Let us find, among 9 films that contain silicon, one whose work function is 4.52 eV within 0.04 eV. We calculate the candidates one by one with PBEsol in GPAW 26.7.0.

We start from the mean nearest-neighbour distance of the candidates, which earlier calculations provide:

| candidate | crystal structure | film | mean nearest-neighbour distance (Å) |
|---|---|---|---|
| Si5Ge2C3(100) | C2 | 3.8 Å | 1.97 |
| CoPtSi2(010) | Pmc2_1 | 11.8 Å | 2.29 |
| HfTiSi3Ge(100) | C2 | 4.3 Å | 2.50 |
| Si2GeC(11-20) | R3m | 5.1 Å | 2.00 |
| TiNiSiGe(100) | Pmn2_1 | 7.7 Å | 2.41 |
| Ta2NbSi6(001) | C222 | 19.7 Å | 2.57 |
| MoSi2C3(010) | Imm2 | 14.4 Å | 1.86 |
| TiTaSi2(010) | P-6m2 | 5.8 Å | 2.52 |
| NbSiGeC(11-20) | P3m1 | 5.5 Å | 2.07 |

This trend holds for films that contain silicon in earlier results: a larger mean nearest-neighbour distance mostly comes with a smaller work function. It helps us decide which candidate to try. The first candidate is Si5Ge2C3(100). Its work function comes out as 4.91 eV. Since the result exceeds the target, the next candidate has a larger mean nearest-neighbour distance. This is CoPtSi2(010) (2.29 Å), which gives 4.78 eV. That's above the target. Next is TiNiSiGe(100), whose mean nearest-neighbour distance is larger at 2.41 Å, and it gives 4.36 eV. At this point the exercise has a clear outcome. Following the rule, the wanted crystal should have a mean nearest-neighbour distance from 2.29 Å to 2.41 Å, but no untried candidate lies in that interval. Of the crystals we did compute, TiNiSiGe(100) came nearest, with 4.36 eV. In all, the search took three runs.